At which pressure does the volume per atom of TiAl (P4/mmm) come to 16.06 Å³, within 0.04 Å³? This is answered with calculations using CHGNet 0.3.0 in the chgnet package. At settings other than 0, 1.5, 3 and 6 GPa, no runs could be done.

A first run at 0 GPa results in 16.30 Å³.

Up to this point the value was too high. It is known that pressure lowers the volume per atom, so the search moved to 1.5 GPa and obtained 16.08 Å³. The difference from the target is within the tolerance, and the search was complete after two runs.